The aim here is to find at which strain along [001] under uniaxial stress the transverse strain of TiRuPb2O6 (I4/m) comes to -0.259 %, within 0.050 %. I answer this with r2SCAN calculations in the unnamed plane-wave code. Calculations can be carried out only at the following settings: -1.6, -0.8, +0.8 and +1.6 %.

The initial calculation at +1.6 % resulted in -0.515 %. The value obtained so far was too low. Since a crystal that is stretched in one direction usually shrinks across it, I chose +0.8 % as the next setting, which gave -0.262 %. This is close enough to -0.259 % to fall within the tolerance, so no further runs were needed.